# Picking a crystal by density from among crystals that contain carbon

Which of these 13 crystals that contain carbon has a density of 6.92 g/cm³? We accept anything within 0.30 g/cm³ and check candidates one by one with PBEsol calculations in GPAW 26.7.0.

The mean atomic mass is known for each crystal on the list:

```
candidate  structure  mean atomic mass (u)
Si8GeC7           Pm                  23.8
LaCo2C2       I4/mmm                  56.2
Si7C              R3                  26.1
Hf5MoC4        P-3m1                 103.6
Nb2SiC          R-3m                  56.5
TaMoC2           P-6                  75.2
TaMoC2          Pmm2                  75.2
In4SeC2S         I-4                  74.3
Zr3TaC4        Pm-3m                  62.8
Si5Sn6C         P3m1                  72.1
ZrHfInC        P-6m2                  99.1
NbSi2SnC2       P3m1                  48.6
Zr2CN         P4/mmm                  52.1
```

For crystals that contain carbon, earlier results suggest that a higher mean atomic mass mostly goes with a higher density. That tells us which candidate to try.

The first candidate is Hf5MoC4, which gives 11.91 g/cm³. The result exceeds the target. The next choice, Zr3TaC4, has a lower mean atomic mass of 62.8 u and gives 8.57 g/cm³. If we draw a straight line through the last two points, the target sits near a mean atomic mass of 42.6 u. The nearest remaining candidate is NbSi2SnC2, at 48.6 u, which gives 5.51 g/cm³. Linearly, the last two results point to a mean atomic mass near 55.1 u. The closest candidate still open is LaCo2C2 at 56.2 u, which gives 7.85 g/cm³. A straight line through the two latest results crosses the target at a mean atomic mass of about 53.2 u. So we pick Zr2CN, with 52.1 u, and get 7.09 g/cm³. This is the crystal we were looking for, so the search ends here.